## Setting the share of Sb replaced by Ge to obtain a target lattice parameter a for GaBSb2 (R3m)

We want to know the share of Sb replaced by Ge for which the lattice parameter a of GaBSb2 (R3m) comes to 3.966 Å within 0.004 Å. Calculations with MACE-MPA-0, carried out in MACE, will tell us. The set of possible settings is fixed: runs can be made at 0, 7.14, 12.5 and 25 %, but not at any other value.

At 0 %, where we start, the calculation gives 4.008 Å. Since the first run already sat at an end of the range and came out too high, the search can only move the other way. 12.5 % gives 3.959 Å. The target now lies between the results at 0 % and 12.5 %, so we try 7.14 %, which lies between them. It gives 3.977 Å. At this point the search stops without success: the settings 7.14 % and 12.5 % are adjacent, their results bracket the target of 3.966 Å, and both lie outside the tolerance. The nearest result belongs to 12.5 % and is 3.959 Å. A straight line through the two points crosses the target near 10.4 %.